## Search among crystals that contain silicon for a target density

The density of 11 crystals that contain silicon is calculated one by one with LDA in VASP 6.6.1 until one comes to 2.14 g/cm³ within 0.30 g/cm³. The mean atomic mass is already known for each candidate:

```
candidate,structure,mean atomic mass (u)
SiGe3,P-4m2,61
YIr2Si2,I4/mmm,106
NiSi2,fluorite,38
TaSi2,P6_422,79
ScSi,R-3m,37
SiO2,I-42d,20
MoSi2,P6_222,51
Si16O,P1,27
SrSi,Cmcm,58
SrAuSi3,I4mm,74
YOs2Si2,I4/mmm,105
```

The candidates are crystals that contain silicon. Earlier results for crystals that contain silicon indicate that a higher mean atomic mass mostly comes with a higher density, and this guides which candidate is tried.

The search begins with TaSi2, whose density comes out at 9.31 g/cm³.

This is too high, so a crystal with a lower mean atomic mass is next: SiO2, with 20 u. It gives 2.26 g/cm³.

Target reached: SiO2 gives 2.26 g/cm³, after two runs in total.